Candidates from 15 crystals of space group C2/m are calculated one by one with r2SCAN in the unnamed code until one has a formation energy of -3.0351 eV/atom within 0.1000 eV/atom.

Known values of mean atomic mass for the candidates are given below.

| candidate | mean atomic mass (u) |
|---|---|
| Zn2SeS | 60.4 |
| Zr2V2ReW | 109.1 |
| ZrTiN2 | 41.8 |
| Sc3InN4 | 38.2 |
| Sc3AlN4 | 27.2 |
| Na4AlGaNi2F14 | 26.0 |
| Sr4NbAlO8 | 42.7 |
| BaW2O6 | 66.8 |
| YGa4N5 | 43.8 |
| Y3Sc2AlN6 | 39.0 |
| TiTaAl2 | 70.7 |
| Sc3GaN4 | 32.6 |
| Ti3Al2N5 | 26.8 |
| GaInCu2O4 | 47.0 |
| ZnCd3O4 | 58.3 |

Among crystals of space group C2/m, a higher mean atomic mass has mostly gone with a higher formation energy in earlier results. The choice is guided by this.

We start with Y3Sc2AlN6, whose formation energy comes out as -1.7856 eV/atom.

Since the result is too high, we turn to a lower mean atomic mass and take Ti3Al2N5 (26.8 u). It gives -1.6409 eV/atom.

Ti3Al2N5 moved away from the target despite the rule of thumb, showing that the mean atomic mass does not decide alone. The search continues. A lower mean atomic mass should lower the result, so Na4AlGaNi2F14 (26.0 u) is calculated next, giving -2.9716 eV/atom.

This crystal matches the target of -3.0351 eV/atom within tolerance and is the one sought, found after three runs.